Search over pressure for a chosen volume per atom of Si3P4 (P6_3/m)

The task is to find the pressure at which the volume per atom of Si3P4 (P6_3/m) reaches 21.258 Å³, within 0.050 Å³. Each run is a PET-OMat-S calculation in UPET 0.3.1. Only the settings 0, 1, 2, 3 and 4 GPa are supported for runs.

The search starts at 0 GPa, where the result is 21.776 Å³. It is known that pressure lowers the volume per atom. As the value so far is too high, 2 GPa is the appropriate next setting. It yields 21.242 Å³. The result matches the target 21.258 Å³ within the tolerance, so no further runs are needed. By interpolation, the setting for exactly 21.258 Å³ is about 1.94 GPa.